Which of 9 crystals of three elements has an effective hole mass of 2.48 mₑ, within 0.10 mₑ? The effective hole mass is calculated with vdW-DF in SIESTA for one candidate at a time. Prior to the calculations, PBE was used to relax the crystal structures.

Earlier calculations provide the minimum direct gap for every candidate, as collected in the following table.

| candidate | minimum direct gap (eV) |
|---|---|
| MgZn2O3 (Imm2) | 1.819 |
| YNbO4 (P2_1/c) | 2.116 |
| Al2AsP (Cm) | 2.018 |
| PbZrO3 (Amm2) | 3.063 |
| Ga2AsP (Cm) | 0.857 |
| AlGa4As5 (Cm) | 0.514 |
| ScNbO4 (P2_1/c) | 2.314 |
| ZrTi3O8 (Cmmm) | 2.011 |
| ScAl3O6 (Cm) | 4.361 |

Since earlier results for crystals of three elements show a larger minimum direct gap mostly going with a larger effective hole mass, the candidates are chosen accordingly. Calculated first, PbZrO3 gives 0.65 mₑ. Next, because the value is too low, comes ScAl3O6, whose minimum direct gap of 4.361 eV is larger. Its result is 2.44 mₑ. The crystal thus meets the target within the tolerance, and the search ended.